For GaIn5As5P (P3m1), the biaxial strain in the (0001) plane is varied until the in-plane stress equals 0.78 GPa within 0.20 GPa. Each run uses PBEsol in VASP. The settings at which a run can be performed are -1.5, -0.75, +0.75 and +1.5 %, and no intermediate values are available.

Run 1 is made at -0.75 %. Result: -0.94 GPa. So far the result is too low. It is known that more stretching needs more tensile stress. The next setting is therefore +0.75 %, and it yields 0.90 GPa.

The value is within the tolerance. The search ends. Between the runs, the interpolated setting for exactly 0.78 GPa is about +0.652 %.